Among 8 crystals that contain oxygen, one with a Debye temperature within 10.0 K of 528.2 K is sought. Calculations with AM05+U in VASP are run for one candidate at a time.

Known values of mean atomic mass for all candidates are listed here.

```
candidate	structure	mean atomic mass (u)
BaSrTiSnO6	F-43m	49
TiO2	P4_2/mnm	27
ScGaCu2O4	P-3m1	38
SiO2	P4_2/mnm	20
GeO2	P4_2/mnm	35
SnO2	P4_2/mnm	50
Sr3NiO4	Pm-3m	48
GaInCu2O4	P-3m1	47
```

Earlier results for crystals that contain oxygen show that those with a higher mean atomic mass mostly have a lower Debye temperature. This guides the choice of candidates.

The search begins with BaSrTiSnO6, which gives 565.7 K.

The result exceeds the target. Moving to a higher mean atomic mass, the next candidate is SnO2 (50 u), which gives 524.3 K.

This crystal is the one that was looked for, found after two runs.